# Tuning the density of CuIr2S4 (spinel) through the biaxial strain in the (001) plane

For CuIr2S4 (spinel), the biaxial strain in the (001) plane is varied until the density reaches 8.46 g/cm³ within 0.02 g/cm³. Each run is a PET-OMAD-S calculation in UPET 0.3.1. Results are available for -4.5, -3, -1.5 and 0 %, and nowhere in between.

The search opens with a run at 0 %, which gives 8.18 g/cm³. The value so far is too low. Since stretching a crystal usually lowers its density, the next run uses −3 %, which gives 8.46 g/cm³. That result is close enough to 8.46 g/cm³, and the search stops after two runs.